# Search among crystals that contain nitrogen for a prescribed refractive index

Calculations with LDA in Quantum ESPRESSO were performed for one candidate at a time, to identify which of 10 crystals that contain nitrogen has a refractive index of 2.460 within 0.040. Atomic positions and cell parameters were taken from earlier relaxations with PBE.

The candidates and their band gaps, as obtained in earlier calculations, are as follows.

| candidate | structure | band gap (eV) |
|---|---|---|
| ScAl2InN4 | P3m1 | 1.60 |
| AlN | zinc blende | 3.25 |
| KNO3 | R3m | 2.87 |
| Li2HfN2 | P-3m1 | 1.79 |
| BN | zinc blende | 4.41 |
| ScGaInN3 | P3m1 | 1.36 |
| Li2ZrN2 | P-3m1 | 1.64 |
| AlGaInN3 | P3m1 | 1.04 |
| YScInN3 | P3m1 | 1.10 |
| GaN | zinc blende | 1.56 |

For crystals that contain nitrogen, earlier results indicate that the refractive index tends to be lower when the band gap is larger. This was used to select the next candidate.

For AlN, the first candidate, the calculated refractive index is 2.138.

The result is too low. The next candidate, KNO3, has a smaller band gap (2.87 eV) and gives 1.474.

KNO3 moved the result away from the target. The band gap thus does not fully govern the outcome, and the search was continued. To raise the result, a candidate with a smaller band gap was selected: AlGaInN3, with 1.04 eV. It gives 2.851.

Linear estimate: a band gap of about 1.56 eV. Nearest remaining candidate: GaN, with 1.56 eV. Result: 2.478.

This crystal is the one sought, and the search ends after four runs.